## Selection by transverse speed of sound among crystals of three elements

vdW-DF-C09 calculations in SIESTA 5.4.2, one candidate at a time, seek a transverse speed of sound of 2.7 km/s (within 0.1 km/s) among 12 crystals of three elements.

Earlier calculations provide the volume per atom of every candidate, listed below.

| candidate | structure | volume per atom (Å³) |
|---|---|---|
| LuGaO3 | cubic perovskite | 10.890 |
| Ag2PbS2 | P-3m1 | 21.542 |
| PbTiO3 | cubic perovskite | 12.201 |
| Zn3CuO4 | Pm-3m | 9.489 |
| YHfNi4 | F-43m | 13.851 |
| Cs2BrF | P4/mbm | 32.340 |
| ZnCu3O4 | Pm-3m | 9.300 |
| GaBP2 | P3m1 | 16.006 |
| Li2SiTe3 | Imm2 | 29.452 |
| In2PN | P-4m2 | 20.582 |
| RbTlH2 | P4/mmm | 20.083 |
| Zn2TeSe | P3m1 | 25.279 |

For crystals of three elements, earlier results link a larger volume per atom mostly to a lower transverse speed of sound. The search uses this to choose candidates. First candidate: Zn3CuO4, giving 3.3 km/s. Since the value is too high, the search moves to a larger volume per atom: YHfNi4 (13.851 Å³), giving 2.7 km/s. The value falls inside the tolerance, so the search stops with this crystal.